**Finding the biaxial strain in the (001) plane at which Y2Sc3InN6 (Cm) reaches a chosen volume per atom**

We want to find the biaxial strain in the (001) plane at which Y2Sc3InN6 (Cm) has a volume per atom of 12.45 Å³, within 0.03 Å³. The runs are done with PBE, using VASP 6.6.1. It is worth stating the constraint explicitly: the only settings available for runs are -3.6, -2.4, -1.2 and 0 %.

A first run at -1.2 % yields 12.65 Å³. The value so far is too high. Since stretching a crystal usually gives it more volume, the next setting should lie on the side this indicates, and so we take -3.6 %, which gives 12.23 Å³.

If we draw a straight line through the last two points, it meets the target near -2.3 %. We take -2.4 %, the closest setting we have, and obtain 12.44 Å³. That meets the tolerance, and we can stop after three runs.